The aim is to find, among 12 crystals that contain mercury, a crystal with an effective electron mass of 0.196 mₑ, allowing 0.006 mₑ. Calculations with LDA in CP2K are done for one candidate after another.

The band gap of every candidate is already known from earlier calculations and is collected below.

```
candidate,structure,band gap (eV)
Zn3HgSe2S2,P3m1,0.65
Hg3Pb2S5,I-4m2,0.49
MgHgTeSe,Pmm2,0.36
ZnHgS2,P3m1,0.33
ZnCdHgTe3,Imm2,0.32
CaHgSO,P6_3mc,0.69
MgZnHgS3,P3m1,0.73
ZnCd2HgTe4,Pm,0.38
CdHgI4,P-4m2,1.36
Mg3HgS4,P-4m2,1.65
MgCdHgS3,P3m1,0.56
MgHgS2,P-4m2,0.97
```

Earlier results for crystals that contain mercury show that those with a larger band gap mostly have a larger effective electron mass. This trend guides the choice among the candidates.

The first candidate is ZnCdHgTe3, and its effective electron mass comes out as 0.030 mₑ.

This is too low, so a crystal with a larger band gap is chosen next: CdHgI4, with a band gap of 1.36 eV. It gives 0.193 mₑ.

That crystal meets the target within the tolerance, so the search concludes here, having taken two runs.